### The band gap of crystals of space group Cm: looking for a match

The task is to find, among 11 crystals of space group Cm, a crystal with a band gap of 1.2 eV give or take 0.1 eV. We work through the candidates one by one, using HSE06 in VASP. For the geometry, we relied on structures that had already been relaxed with PBE+D3(BJ). The following table gives the known mean atomic mass for every candidate.

```
candidate      mean atomic mass (u)
Hf2SeS3                          89
AlAgBr2Cl2                       61
Bi3SbTe6                        151
GaBi2SbTe6                      138
AlCuBr2Cl2                       54
AlAuBr2Cl2                       76
WMoSe3S                          91
Sc2BiSbTe2Se4                    99
NbSeSBr2                         73
Sn2Te3Se                        117
Cd2SbPTe6                       114
```

For crystals of space group Cm, earlier results point to an opposite trend: a higher mean atomic mass mostly means a smaller band gap. That trend guides our choice. We begin with GaBi2SbTe6, which gives 0.5 eV. The result is below the target. We therefore move to a lower mean atomic mass and try Sn2Te3Se (117 u), which gives 0.0 eV. Here the rule of thumb did not hold, since Sn2Te3Se moved the result away from the target. The mean atomic mass is only part of the picture, and the search continues. We are too low, which points to a crystal with a lower mean atomic mass. With 89 u, Hf2SeS3 fits, and it gives 1.4 eV. From a straight line through the previous two results, the target should sit at a mean atomic mass near 93 u. The best match left is WMoSe3S, whose mean atomic mass is 91 u, and it gives 1.3 eV. This crystal matches the target of 1.2 eV, so the search ends after four runs.